We're looking among 9 crystals of three elements for one with a Debye temperature of 265 K, to within 10 K. We work through them one by one, using PET-OMAD-S in UPET.

The table below collects the mean nearest-neighbour distance of the candidates, as found in earlier calculations.

```
candidate     structure  mean nearest-neighbour distance (Å)
ScAlIr2          P4/mmm                                2.674
LiLaSi         P6_3/mmc                                2.820
TaNbAl6          P4/nmm                                2.705
NbWO5              Amm2                                1.913
KIn6Cu4           P-6m2                                2.743
LiCdN      half-Heusler                                2.298
Zr2SiGe          P2_1/m                                2.629
La2ZnSi            Amm2                                2.859
GaInSb2            Ima2                                2.697
```

Looking at earlier results for crystals of three elements, we see that a larger mean nearest-neighbour distance usually comes with a lower Debye temperature. That tells us where to look.

Our first calculation is for Zr2SiGe, and it gives 439 K.

Too high. Next is La2ZnSi, whose mean nearest-neighbour distance is larger at 2.859 Å, and it gives 268 K.

That matches the target of 265 K within the tolerance, so this crystal is the one we wanted.